### Which pressure gives LaYGa4Pt4 (P4mm) the mean nearest-neighbour distance we want?

In this exercise, we look for the pressure at which LaYGa4Pt4 (P4mm) has a mean nearest-neighbour distance of 2.562 Å, to within 0.004 Å. The calculations use r2SCAN in the unnamed code. In this exercise, calculations are limited to 0, 4, 8, 12 and 16 GPa.

The first run, at 0 GPa, gives 2.640 Å. At this point the result is too high, and pressure usually brings the atoms closer together. The search therefore continues with 4 GPa, which yields 2.614 Å. From a straight line through the last two points, the target should lie near 12.0 GPa. The closest setting we can use is 12 GPa, and there the result is 2.573 Å. Fitting a straight line through the last two runs gives about 14.1 GPa for the target. The next run is therefore at 16 GPa, the nearest available setting, and gives 2.555 Å. Between 12 GPa and 16 GPa there is no other setting to try, and the target of 2.562 Å falls between their results. Neither result is within the tolerance. We report 16 GPa as the closest, with 2.555 Å, and note that a straight line between the two results crosses 2.562 Å at about 14.4 GPa.